The task here is to find the strain along [100] under uniaxial stress at which the volume per atom of Sc2AlIn3N6 (Pm) comes to 11.522 Å³, within 0.010 Å³. We answer it by calculation with r2SCAN in VASP 6.6.1. We are restricted to the settings -2, -1, 0, +1 and +2 %, since these are the only ones for which calculations can be run.

The search starts at 0 %, where the calculation gives 11.580 Å³. It helps here to recall that stretching a crystal usually gives it more volume. The value obtained so far is too high, so the next run uses −2 %, on the side this indicates, and yields 11.463 Å³. A straight line through the last two points meets the target at about −1.0 %. The nearest available setting, −1 %, yields 11.521 Å³. That is within the tolerance, and the search stops here.